For Ga3AsP2 (Cc), the share of Ga replaced by In is varied until the band gap comes within 0.03 eV of 0.40 eV. All runs use AM05 in SIESTA. r2SCAN was used for the preceding structure relaxation. Calculations can be run at 0, 33.3, 66.7, 83.3 and 100 % and at no other settings.

The search starts at 83.3 %. The result there is 0.46 eV.

The result is too high. With only one point, the direction is unknown. A second run at 100 % gives 0.39 eV.

The result meets the target within the tolerance. No further runs are needed.